# Maximum zone-centre vibration frequency of Ga2SeS (single layer) as a function of share of Ga replaced by Al

The share of Ga replaced by Al is sought at which the maximum zone-centre vibration frequency of Ga2SeS (single layer) comes to 375.6 cm⁻¹, to within 10.0 cm⁻¹. Runs use PET-OMAD-S with UPET. Calculations are available only at 0, 16.7, 50, 83.3 and 100 %.

First run: 0 %, giving 337.9 cm⁻¹. A value below the target at the end of the range leaves only one direction open. The run with 16.7 % comes next and gives 408.4 cm⁻¹. The target of 375.6 cm⁻¹ lies between the results for 0 % and 16.7 %, which are neighbouring settings, but neither result is within the tolerance. The closest is 16.7 %, with 408.4 cm⁻¹. A straight line between the two results reaches the target at about 9 %.